The aim here is to find the pressure at which GeTe (R3m) has a change in volume per atom of -9.0 %, to within 0.3 %. The runs were done with r2SCAN in VASP. Bear in mind that we can only look at 1, 2, 3 and 4 GPa, since those are the settings for which runs can be done here.

The search begins at 3 GPa, which gives -7.3 %. The result lies above the target. To learn which way to move, a second run was made at 2 GPa, and it gives -5.4 %.

A straight line through the last two runs reaches the target at about 3.9 GPa. The nearest available setting is 4 GPa, which gives -9.1 %. That is close enough to the target of -9.0 %, and the search ends.